Calculations with PBE in VASP were used to determine the pressure at which TiSnPb2O6 (P4/mmm) attains a volume per atom of 13.06 Å³, within 0.03 Å³. Within this study, runs can be made at 0, 3, 6 and 9 GPa and at no other setting.

Starting from 0 GPa, we obtain 13.29 Å³.
At this stage the result was too high. It is known that pressure lowers the volume per atom, so 6 GPa was chosen next, giving 12.83 Å³.
Linear estimation from the last two results places the target near 3.0 GPa, so we ran 3 GPa, which yields 13.05 Å³.
This meets the target: at 3 GPa, the value is 13.05 Å³, after three runs in total.